Adjusting biaxial strain in the (110) plane to reach a target density in CdTe (zinc blende)

At which biaxial strain in the (110) plane does the density of CdTe (zinc blende) reach 5.82 g/cm³, within 0.01 g/cm³? We answer this with calculations using PET-OMAD-S in UPET 0.3.1. For this question, the set of allowed settings is fixed: -1, -0.5, 0, +0.5 and +1 %.

The first setting tried is −0.5 %, which gives 5.85 g/cm³. At this point the result is too high. It is known that stretching a crystal usually lowers its density. Applying this, the next setting is +0.5 %, and the run gives 5.78 g/cm³. A straight line through the last two runs reaches the target at about −0.07 %. The nearest available setting is 0 %, and it gives 5.82 g/cm³. This is within the tolerance, so the search ends.